The aim is to identify the biaxial strain in the (0001) plane for which the mean nearest-neighbour distance of GaInSbP (P3m1) equals 2.489 Å to within 0.001 Å. This is addressed by calculations with Quantum ESPRESSO 7.5 at the PBEsol level. Runs are possible at -0.5, 0, +0.5 and +1 % only, and no other settings were considered.

The search is started at 0 %, which yields 2.482 Å. Because stretching a crystal usually moves its atoms apart, and the current value is too low, the search was moved to +1 %. There, 2.492 Å was obtained. Assuming a linear dependence between the last two points, the target would be reached at about +0.70 %. At +0.5 %, the nearest setting available, 2.487 Å is obtained. No setting was found within the tolerance. The target, 2.489 Å, falls between the values for the neighbouring settings +0.5 % and +1 %, of which +0.5 % comes closest with 2.487 Å. A straight line between them gives the target at approximately +0.70 %.

For reference, the full sequence of runs is provided in the table that follows.

| strain (%) | mean nearest-neighbour distance (Å) |
|---|---|
| 0 | 2.482 |
| 1 | 2.492 |
| 0.5 | 2.487 |